This section looks for the pressure that brings the lattice parameter c of Bi2S2O (P4/nmm) to 13.161 Å within 0.040 Å. Each run is an HSE06+D3 calculation in VASP 6.6.1. Runs can only be done at the following settings: 0, 2, 4 and 8 GPa.

The first run, at 2 GPa, gives 13.722 Å.

It helps to remember that pressure usually shortens the lattice parameters. Our value is too high, so 8 GPa is the next setting on the right side, and it gives 13.151 Å.

This is within the tolerance of the target, so the search stops here.